We want the band gap of Ta2O5 (Cmmm) to come to 2.122 eV, within 0.009 eV, and ask which strain along [001] under uniaxial stress achieves this. The answer comes from RPBE calculations in SIESTA 5.4.2. We can carry out runs at -1.5, 0, +1.5 and +3 % and at no other settings.

The first run, at 0 %, gives 2.076 eV. Too low, then. One point says nothing about direction, so we add a run at −1.5 % and obtain 2.125 eV. That is close enough to the target of 2.122 eV, so we stop.